## Adjustment of share of Ca replaced by Cd to set the band gap of CaCN2 (R-3m)

This section determines, by PBEsol calculations in VASP 6.6.1, the share of Ca replaced by Cd that brings the band gap of CaCN2 (R-3m) to 2.6 eV within 0.1 eV. The set of permitted settings is restricted to 0, 33.3, 66.7 and 100 %.

The first run, at 33.3 %, gives 2.9 eV. Since the result lies above the target and one run fixes no direction, a further run is made at 66.7 %. It yields 2.6 eV. With this result the target of 2.6 eV is reached within the tolerance, and the search stops.